At which strain along [001] under uniaxial stress does the minimum direct gap of AlBP2 (Pm) reach 0.70 eV, within 0.01 eV? Calculations with PBE in GPAW answer this. Values are available at -1, -0.5, 0, +0.5 and +1 %. Other settings have no entries.

The first run, at 0 %, gives 0.66 eV. This is below the target, and the direction is not yet known. The next run is at +1 % and gives 0.59 eV. Drawing a straight line through the last two results puts the target near −0.57 %. The closest setting we can use is −0.5 %. The result is 0.69 eV. This matches the target of 0.70 eV within the tolerance. The search stops after three runs.